The goal is a mean nearest-neighbour distance of 2.675 Å for LaPd2Ge2 (I4/mmm), within 0.002 Å. We vary the shear strain between [100] and [001] and calculate with r2SCAN in VASP 6.6.1. Calculations are available only at 0, +2.25, +4.5 and +6.75 %.

Run one uses 0 % and gives 2.689 Å. The search began at an end of the available settings. That result exceeds the target. The next candidate is +4.5 %, on the only side left. It yields 2.663 Å. The last two runs suggest, by a straight line, about +2.4 %. The closest setting we can use is +2.25 %. It yields 2.676 Å. The result lies within the tolerance. The search ends after three runs.

The table below lists all runs in the order in which they were made.

| strain (%) | mean nearest-neighbour distance (Å) |
|---|---|
| 0 | 2.689 |
| 4.5 | 2.663 |
| 2.25 | 2.676 |